## Looking among crystals that contain antimony for a given minimum direct gap

Target: a minimum direct gap of 2.15 eV (tolerance 0.03 eV) among 8 crystals that contain antimony. I run rSCAN in VASP on one candidate after another. I did not relax the structures with the method used for these numbers. They were relaxed with PBE+D3(BJ) first. The mean atomic mass of each candidate, known before the search:

| candidate | structure | mean atomic mass (u) |
|---|---|---|
| Sb2Se3 | Pnma | 96.1 |
| BiSb3Te5Se | Cm | 129.1 |
| NbSbCl8 | Cmmm | 49.8 |
| ScSb3Te5Se | Cm | 112.7 |
| ScSb3Te2Se4 | R3m | 98.1 |
| BiSb3Te4Se2 | Pm | 124.3 |
| NbSbF8 | Cmmm | 36.7 |
| BiSb3Te2Se4 | R3m | 114.5 |

My choice follows earlier results for crystals that contain antimony, in which a higher mean atomic mass mostly came with a smaller minimum direct gap.

For BiSb3Te4Se2, the first candidate, the minimum direct gap is 0.33 eV.

Too low, so next a crystal with a lower mean atomic mass: NbSbCl8, at 49.8 u. It gives 0.93 eV.

Since the value is too low, I pick NbSbF8, whose mean atomic mass is lower at 36.7 u. Result: 2.17 eV.

This is the crystal sought. Search finished after three runs.